The aim here is to find the pressure at which ZrHf2TiO8 (Cm) attains a volume per atom of 13.37 Å³, to within 0.03 Å³. The answer comes from calculations with PET-OMat-S, run in UPET. Within this study, a crystal can be computed at 0, 2, 4 and 8 GPa only.

An initial run is made at 0 GPa, and it gives 13.66 Å³. It is well established that pressure lowers the volume per atom. As the current result was too high, the setting 2 GPa was the sensible next choice, and it returned 13.51 Å³. The two latest results, joined by a straight line, suggest about 3.9 GPa. At 4 GPa, the closest available value, the calculation gives 13.37 Å³. This meets the target within the tolerance, and three runs were needed in all.